# Searching films that contain germanium for a target ionisation energy

Which of 12 films that contain germanium has an ionisation energy of 4.523 eV, to within 0.100 eV? The ionisation energy is calculated for one candidate at a time, with r2SCAN+rVV10 in VASP. The geometries come from an earlier relaxation with PBE. From previous calculations we already know the band gap of each candidate. These values are collected in the following table.

\begin{tabular}{lrrr}
\hline
candidate & crystal structure & film & band gap (eV) \\
\hline
SiGe3(10-10) & P6\_3mc & 13.9 Å, H-capped & 0.83 \\
GeSn(110) & zinc blende & 11.0 Å, H-capped & 0.62 \\
SiGe5(11-20) & P3m1 & 8.1 Å, H-capped & 1.31 \\
Ge2Sb2Te5(010) & Cm & 12.2 Å & 0.58 \\
TiGe2O6(001) & C2 & 5.9 Å & 3.23 \\
Ge3Sn(11-20) & R3m & 6.4 Å, H-capped & 1.17 \\
GeSnS2(010) & Cm & 7.9 Å & 1.20 \\
ZrGeO4(100) & I-4m2 & 7.7 Å & 3.21 \\
Ge2N2O(110) & Imm2 & 11.8 Å & 2.06 \\
GeSnTeSe(11-20) & R3m & 19.1 Å & 0.62 \\
GeSnO4(010) & Cmmm & 10.0 Å & 1.20 \\
GeO2(001) & P4\_12\_12 & 11.0 Å & 2.29 \\
\hline
\end{tabular}

To guide the choice, we rely on earlier results for films that contain germanium: where the band gap is larger, the ionisation energy is mostly higher as well. We start with GeSnS2(010). Its ionisation energy is calculated to be 5.000 eV. To bring the value down, we pick a crystal with a smaller band gap: SiGe3(10-10), at 0.83 eV. This gives 4.521 eV. This crystal meets the requirement, so no further candidates need to be checked.